The aim is to find the biaxial strain in the (0001) plane that brings the mean nearest-neighbour distance of ZrMoS4 (P-6m2) to 2.4449 Å, to within 0.0009 Å. Each run is a calculation with LDA in CP2K. Calculations are available only at -2.4, -1.6, -0.8 and 0 %.

The search begins at 0 %, which gives 2.4632 Å.
So far the value is too high. It is known that stretching a crystal usually moves its atoms apart, and this points to -0.8 % as the next setting. The calculation there gives 2.4566 Å.
Drawing a straight line through the last two results puts the target near -2.22 %. The run is made at -2.4 %, the nearest available setting, and gives 2.4443 Å.
The result is within the tolerance, and with that the search is complete after three runs.